**Screening films with (100) faces for a target net spin moment per atom**

Target: a net spin moment per atom of 0.27 μB within 0.04 μB, among 10 films with (100) faces. Each candidate is calculated in turn with r2SCAN in the unnamed code. Structures were relaxed beforehand with PBEsol. From previous calculations, the candidates have the following densities of states near the Fermi level:

```
candidate,crystal structure,film,DOS within 0.2 eV of the Fermi level (states/eV per atom)
CoNiCu(100),I4mm,4.9 Å,0.8
Co3Ru3Si3Ge2Pb(100),–,"14 Å, Pb at the surface",0.5
V5S2O8(100),–,"11 Å, S at the surface",0.4
YMnAl(100),P4/nmm,10.5 Å,0.7
MnGaNi2(100),I4/mmm,7.5 Å,0.6
Mn2PtRuP2(100),Pmn2_1,5.4 Å,0.6
CaFe2As2(100),I4/mmm,7.9 Å,0.5
Ti2Nb2SeO7(100),–,"13 Å, Se at the surface",0.4
VWO4(100),Cmmm,13.2 Å,0.3
Co3PdRu3Si3Ge2(100),–,"14 Å, Pd at the surface",0.4
```

In earlier results for films with (100) faces, densities of states near the Fermi level and net spin moments per atom mostly rise together: a higher density of states near the Fermi level usually means a larger net spin moment per atom. This guides the choice.

The first candidate, Mn2PtRuP2(100), gives 1.25 μB. The value is above the target, so the next candidate has a lower density of states near the Fermi level. This is VWO4(100) (0.3 states/eV per atom), which gives 0.29 μB. Close enough to 0.27 μB, so this is the crystal sought.